# Matching a target maximum zone-centre phonon frequency without LO shift of GaCuTeS (R3m) through adjustment of the strain along [0001] under uniaxial stress

This section seeks the strain along [0001] under uniaxial stress for which GaCuTeS (R3m) attains a maximum zone-centre phonon frequency without LO shift of 376.38 cm⁻¹, allowing a deviation of 1.00 cm⁻¹. The maximum zone-centre phonon frequency without LO shift is calculated with PET-MAD-S 1.6 using UPET 0.3.1. Runs were possible at -2, -1, 0, +1 and +2 % only, and the discussion below is confined to these settings.

At 0 %, the initial calculation yields a value of 380.41 cm⁻¹.
As the value exceeds the target and the direction of change is not yet known, a second run is carried out at -2 %. It gives 390.21 cm⁻¹.
A straight line through the last two results reaches the target at about +0.8 %. The nearest available setting is +1 %, which gives 375.72 cm⁻¹.
With this result, the target of 376.38 cm⁻¹ is met within the tolerance, and the search concludes after three runs.